Finding the thickness of a film with (110) faces that gives KF (rock salt) a chosen electron affinity

The target is an electron affinity of 0.831 eV for KF (rock salt), with a tolerance of 0.004 eV. We vary the thickness of a film with (110) faces and calculate each setting with HSE06@PBE in GPAW. Before these calculations, the structures were relaxed with a different method, PBEsol. Only the settings 3.8, 9.4, 15 and 20.6 Å can be computed, and the search is restricted to these values.

A first run at 9.4 Å yields 0.772 eV. This is too low, and one run does not tell us which way to go, so a second run is made at 20.6 Å. It gives 0.745 eV. We reverse direction and run at 3.8 Å, which gives 0.832 eV. With this result inside the tolerance, the search is complete. It took three runs in total.